## Matching a desired maximum zone-centre phonon frequency without LO shift within crystals of space group R-3m

Among 10 crystals of space group R-3m, we look for one with a maximum zone-centre phonon frequency without LO shift of 636 cm⁻¹ within 10 cm⁻¹. The maximum zone-centre phonon frequency without LO shift is calculated for one candidate at a time with PBEsol in VASP. For each candidate, the volume per atom has been calculated before. These values are summarised in the table that follows.

| candidate | volume per atom (Å³) |
|---|---|
| CdPbS2 | 22.567 |
| Ca2PI | 28.632 |
| KGdO2 | 16.323 |
| Na3AgO2 | 19.565 |
| NaMoO2 | 10.228 |
| AuIrS2 | 18.887 |
| HfNiSi4 | 15.240 |
| Mg4AlSb | 25.009 |
| AgGaS2 | 19.961 |
| Sn2TeSe | 28.601 |

Earlier results are available for crystals of space group R-3m. They show that the maximum zone-centre phonon frequency without LO shift mostly falls as the volume per atom rises, so a larger volume per atom points to a lower maximum zone-centre phonon frequency without LO shift. This guides the selection.

1. Starting with Na3AgO2, the result is 510 cm⁻¹.
2. The result is below the target. A smaller volume per atom is chosen next: HfNiSi4, with 15.240 Å³, which gives 417 cm⁻¹.
3. HfNiSi4 does not follow the rule of thumb, as its result moved away from the target. Other factors besides the volume per atom play a role. Since the value is too low, NaMoO2 is taken next for its smaller volume per atom of 10.228 Å³. The result is 632 cm⁻¹.

This crystal meets the target within the tolerance. The search is complete.